For ZrTi5N4O6 (Cm), the biaxial strain in the (001) plane is adjusted until the mean nearest-neighbour distance comes to 1.9778 Å, within 0.0004 Å. The mean nearest-neighbour distance is calculated with PBE in GPAW 26.7.0. Runs are available only at -1, -0.5, 0, +0.5 and +1 %.

The search starts at +1 %. The result is 1.9793 Å. The last result was too high. The next setting was chosen on the side indicated by a known effect. That effect is that stretching a crystal usually moves its atoms apart. With 0 %, the value is 1.9765 Å. A straight line through the last two results meets the target near +0.46 %. The run at +0.5 % gives 1.9780 Å. The target of 1.9778 Å is reached within the tolerance. The search ends here after three runs.

The table below lists all runs described above, in the order in which they were made.

| strain (%) | mean nearest-neighbour distance (Å) |
|---|---|
| 1 | 1.9793 |
| 0 | 1.9765 |
| 0.5 | 1.9780 |